## Choice of biaxial strain in the (001) plane to reach a specified mean nearest-neighbour distance for Al3Cu2Ir (Cmmm)

This section determines, by r2SCAN calculations in VASP, the biaxial strain in the (001) plane that brings the mean nearest-neighbour distance of Al3Cu2Ir (Cmmm) to 2.5535 Å with a tolerance of 0.0020 Å. Only the settings 0, +1.2, +2.4 and +3.6 % are available for these runs.

Starting at +3.6 % yields 2.5896 Å. It is known that stretching a crystal usually moves its atoms apart. With the present value too high, the search therefore moves to +1.2 %, which returns 2.5645 Å. The last two points, joined by a straight line, meet the target at around +0.1 %. Taking the nearest available setting, 0 %, the result is 2.5545 Å. The target is reached to within tolerance, and the search ends.

For reference, the runs are summarised below in the sequence in which they were made.

| strain (%) | mean nearest-neighbour distance (Å) |
|---|---|
| 3.6 | 2.5896 |
| 1.2 | 2.5645 |
| 0 | 2.5545 |